We seek the strain along [100] under uniaxial stress at which ZnCdSn2Sb4 (I-4) has a volume per atom of 34.319 Å³, within 0.020 Å³. The answer comes from PBE calculations in VASP 6.6.1. The calculations can be done at -3, -2, -1 and 0 % only.

At 0 %, the first run yields 34.403 Å³.

The value so far is too high. It is known that stretching a crystal usually gives it more volume. The next run therefore used -2 % and gave 34.201 Å³.

A straight line through the last two runs reaches the target at about -0.8 %. The nearest available setting is -1 %. It gives 34.305 Å³.

The value falls within the tolerance. The search took three runs in all.